At which strain along the line at right angles to a shortest lattice vector under uniaxial stress does the maximum zone-centre phonon frequency without LO shift of VS2 (single layer) come to 448.3 cm⁻¹, within 0.6 cm⁻¹? Calculations with PBEsol in the unnamed plane-wave code answer this. Runs are available only at the following settings: 0, +0.75, +1.5 and +3 %.

The first run, at 0 %, gives 454.3 cm⁻¹. First run at an extreme setting: value too high. Remaining settings are all on one side. Next run: +0.75 %, result 451.0 cm⁻¹.

The last two runs, joined by a straight line, give an estimate of about +1.36 %. The next run is at +1.5 %, the nearest setting available, and gives 447.9 cm⁻¹. This is within tolerance of the target, and the search ends.